Which of 10 crystals that contain silver has a Young's modulus of 41.5 GPa, within 5.0 GPa? We calculate the Young's modulus for one candidate at a time, with r2SCAN in the unnamed code.

Here is the formation energy of each candidate, as known from earlier calculations.

| candidate | formation energy (eV/atom) |
|---|---|
| Ga2CuAgTeSe3 (P1) | −0.4833 |
| AlCu2Ag (P-3m1) | −0.0064 |
| Ga2CuAgSe4 (I-4) | −0.5474 |
| GaInAg2Se4 (I-4) | −0.5382 |
| CuAgPt (half-Heusler) | 0.2220 |
| AgBr (zinc blende) | −0.5156 |
| Ag3IBr2 (P-3m1) | −0.4894 |
| Al2CuAg (P3m1) | 0.0017 |
| AlCuAgIr (P3m1) | −0.1376 |
| Ti3Co4Ag (R-3m) | −0.1443 |

For crystals that contain silver, earlier results link the two properties: when the formation energy is higher, the Young's modulus is mostly higher. We choose candidates with this in mind.

1. The first candidate is Ga2CuAgTeSe3. Its Young's modulus comes out as 62.3 GPa.
2. Too high. GaInAg2Se4 has a lower formation energy, −0.5382 eV/atom. Its result is 42.0 GPa.

This crystal fits the target of 41.5 GPa. We end the search here.